# Locating the biaxial strain in the (001) plane at which Ba2ZrSi2O8 (P4bm) reaches a target in-plane stress

Calculations with PET-MAD-S 1.6 in UPET determine the biaxial strain in the (001) plane at which Ba2ZrSi2O8 (P4bm) has an in-plane stress of 5.76 GPa, to within 0.60 GPa. The available settings are limited to -3, -1.5, +1.5 and +3 %.

First run, at -3 %: -5.93 GPa. More stretching needs more tensile stress. With the value too low, the next run uses +1.5 % and gives 2.81 GPa. A straight line through the last two runs reaches the target at about +3.0 %. The nearest available setting, +3 %, gives 5.63 GPa. The target was 5.76 GPa. This result is within tolerance, and the search stops here.